## The formation energy of crystals of the CsCl type that contain silicon: a targeted search

This page records a search among 8 crystals of the CsCl type that contain silicon for a formation energy of −0.30 eV/atom (tolerance 0.04 eV/atom). Each candidate was calculated individually with PBE as implemented in GPAW 26.7.0.

The table below gives, for each candidate, the volume per atom obtained in earlier calculations.

| candidate | volume per atom (Å³) |
|---|---|
| CoSi | 10.89 |
| SiSn | 21.19 |
| PdSi | 14.43 |
| OsSi | 12.94 |
| NaSi | 20.45 |
| FeSi | 10.64 |
| PtSi | 14.64 |
| RuSi | 12.72 |

In earlier results for crystals of the CsCl type that contain silicon, crystals with a larger volume per atom have mostly shown a higher formation energy. This observation is used to choose among the candidates.

The first candidate is RuSi, whose formation energy comes out as −0.60 eV/atom. The value lies below the target. PtSi, whose volume per atom is larger at 14.64 Å³, is therefore calculated next and gives −0.20 eV/atom. Linear estimate from the last two points: target at a volume per atom of about 14.16 Å³. Closest remaining candidate: PdSi, at 14.43 Å³. Result: −0.25 eV/atom. As the result exceeds the target, the search moves to a smaller volume per atom. The next candidate, OsSi (12.94 Å³), yields −0.32 eV/atom. Since the value is within the tolerance, this crystal is identified as the one sought, and no further candidates need to be examined.